A search of crystals of three elements for a prescribed volume per atom

This section searches 10 crystals of three elements for a volume per atom of 13.391 Å³ within 0.700 Å³, calculating one candidate at a time with optB86b-vdW in VASP 6.6.1.

The following table lists the candidates together with the mean atomic mass of each, already known.

```
candidate,structure,mean atomic mass (u)
SnPb3O,Pm-3m,151
HgGeS,P3m1,102
W2Se3S,P3m1,106
GeSb2Te4,R3m,118
CsInCl3,cubic perovskite,71
CdGeP2,P-4m2,62
AlNi5As,P4/mmm,56
In2Ni3Pd,P-6m2,85
TaNbC,P-3m1,95
B2PN,P-6m2,17
```

Earlier results for crystals of three elements show that those with a higher mean atomic mass mostly have a larger volume per atom. This guides the choice of the next candidate.

1. SnPb3O is calculated first and gives 25.414 Å³.
2. The result exceeds the target. The next candidate is therefore In2Ni3Pd, whose mean atomic mass is lower at 85 u. Its result is 16.215 Å³.
3. A straight line through the last two results places the target at a mean atomic mass of about 65 u. Of the remaining candidates, CdGeP2 comes nearest (62 u), and it gives 22.945 Å³.
4. Against the expected tendency, CdGeP2 lies further from the target than the previous candidate. The mean atomic mass is thus not the only factor, and the search goes on. Being above the target, the result points to a crystal with a lower mean atomic mass. For B2PN, with 17 u, the calculation gives 13.148 Å³.

The crystal sought has thereby been found, after four runs in total.